Target: a minimum direct gap of 6.744 eV (tolerance 0.005 eV) for GeSnF8 (C2/m), to be reached by adjusting the strain along [010] under uniaxial stress. Method PBE0@PBE, code GPAW 26.7.0. Geometries were taken from a prior relaxation with PBE+D3(BJ). The choice of setting is restricted to -1, 0, +1 and +2 %.

Starting at −1 % gives 6.778 eV.

The value from the first run, taken at a range limit, exceeds the target. The search continues on the one open side with 0 %, which gives 6.747 eV.

At 0 %, the result is 6.747 eV, which meets the target of 6.744 eV. This took two runs.